We have 10 crystals of space group P2/m to choose from. We want one with a bulk modulus of 100.54 GPa, give or take 6.00 GPa. Each candidate is calculated in turn with MACE-MPA-0 in MACE.

Earlier calculations give the volume per atom of each candidate. Here they are.

\begin{tabular}{lr}
\hline
candidate & volume per atom (Å³) \\
\hline
Cu2PdPtO4 & 11.5 \\
FeMo3N4 & 9.6 \\
TiTaMo2 & 16.4 \\
Al5Co & 14.6 \\
CoNi3Sn4 & 17.5 \\
CoRu & 12.5 \\
MnFeCo3Pd3 & 13.3 \\
ZrHfTi2N4 & 10.9 \\
Mg8ZnCdO10 & 10.1 \\
Co4PdPt2Ru & 13.4 \\
\hline
\end{tabular}

Among crystals of space group P2/m, a larger volume per atom mostly goes with a lower bulk modulus, according to earlier results. That helps us pick the next candidate.

We begin with MnFeCo3Pd3 and get 164.30 GPa. This is too high, so we go to a crystal with a larger volume per atom. That is Al5Co, with 14.6 Å³. Its result is 103.10 GPa. Target met: Al5Co comes out at 103.10 GPa. In total we made two runs.